We want to find the strain along [0001] under uniaxial stress that brings the volume per atom of CuSn (NiAs type) to 18.23 Å³, with a tolerance of 0.02 Å³, using PBEsol calculations in VASP. Only the settings -2, -1, 0, +1 and +2 % are open to calculation, so the search proceeds over this list alone.

At 0 %, the starting point, the result is 18.32 Å³.
So far the value is too high. Since stretching a crystal usually gives it more volume, the next setting should lie on the side that corrects this, and we therefore try -1 %, which gives 18.23 Å³.
This falls within the tolerance, and with it the search ends after two runs in all.